Matching a wanted minimum direct gap within crystals of two elements

This search looks among 12 crystals of two elements for one whose minimum direct gap is 0.620 eV within 0.100 eV, calculating candidates one by one with PBEsol+D3(BJ) in GPAW 26.7.0. The calculations start from structures that had already been relaxed with r2SCAN+D3(BJ).

The candidates and their known mean atomic mass are listed below.

<table>
<tr><th>candidate</th><th>structure</th><th>mean atomic mass (u)</th></tr>
<tr><td>InSe</td><td>P-6m2</td><td>96.9</td></tr>
<tr><td>BeSe</td><td>zinc blende</td><td>44.0</td></tr>
<tr><td>SnS2</td><td>CdI2 type</td><td>60.9</td></tr>
<tr><td>AsS</td><td>C2/c</td><td>53.5</td></tr>
<tr><td>H4C5</td><td>P2_1/c</td><td>7.1</td></tr>
<tr><td>PI3</td><td>R-3</td><td>102.9</td></tr>
<tr><td>Sb2S3</td><td>Pnma</td><td>67.9</td></tr>
<tr><td>SbI3</td><td>R-3</td><td>125.6</td></tr>
<tr><td>BaS2</td><td>Cmmm</td><td>67.2</td></tr>
<tr><td>GaSe</td><td>R3m</td><td>74.3</td></tr>
<tr><td>TeBr2</td><td>rutile</td><td>95.8</td></tr>
<tr><td>SiO2</td><td>CdI2 type</td><td>20.0</td></tr>
</table>

Since earlier results for crystals of two elements show a higher mean atomic mass mostly accompanying a smaller minimum direct gap, the search among them relied on this tendency.

The search starts with InSe, for which the minimum direct gap is 0.299 eV.

The result is below the target, so TeBr2, with a lower mean atomic mass of 95.8 u, is calculated next and gives 0.668 eV.

That places it within the tolerance, and the search concludes after two runs.